At which strain along [0001] under uniaxial stress does the mean nearest-neighbour distance of LuF3 (P-3c1) come to 2.213 Å, within 0.001 Å? Calculations with PBEsol in VASP answer this. Runs are available only at the following settings: 0, +1.2, +2.4 and +3.6 %.

A first run at 0 % yields 2.222 Å. Since the first value, taken at one end of the available settings, was too high, the remaining candidates all lie on a single side. Next comes +1.2 %, and it gives 2.219 Å.

A linear estimate from the last two runs points to about +3.6 %. The run is made at +3.6 %, the nearest available setting, and yields 2.212 Å. At +3.6 % the value is 2.212 Å, which meets the target of 2.213 Å. This took three runs in all.